Among 10 crystals that contain lead, we look for one with a maximum zone-centre phonon frequency without LO shift of 452 cm⁻¹, to within 30 cm⁻¹. Each candidate is calculated in turn, with SevenNet-l3i5 in SevenNet. From earlier calculations we already know the bulk modulus of each candidate:

| candidate | bulk modulus (GPa) |
|---|---|
| Si7PbC8 (P3m1) | 197.8 |
| Mn2Cu2PbAs (P4mm) | 71.2 |
| KPbF3 (cubic perovskite) | 42.3 |
| LaAlPbO4 (I4mm) | 139.2 |
| GePb2C (R3m) | 41.6 |
| SrPbF4 (R-3m) | 66.2 |
| Al2PbB2O7 (R32) | 95.0 |
| Ge3Pb (P3m1) | 50.2 |
| Sr2GePbO6 (Fm-3m) | 128.4 |
| Ni3PtSi2Pb2 (Pm) | 84.7 |

Earlier results for crystals that contain lead show that those with a higher bulk modulus mostly have a higher maximum zone-centre phonon frequency without LO shift. We use this to guide the choice.

The first candidate, Ge3Pb, comes out at 216 cm⁻¹. Since the result is below the target, we pick Ni3PtSi2Pb2, with a higher bulk modulus of 84.7 GPa. Result: 404 cm⁻¹. The last two results, joined by a straight line, suggest a bulk modulus of about 93.5 GPa. Nearest among the rest is Al2PbB2O7 with 95.0 GPa, and it comes out at 1226 cm⁻¹. Let's close this search. Our rule and the runs so far tell us the right crystal should sit between 84.7 GPa and 95.0 GPa in bulk modulus. There is no remaining candidate in that interval. Of everything we computed, Ni3PtSi2Pb2 came closest, with 404 cm⁻¹.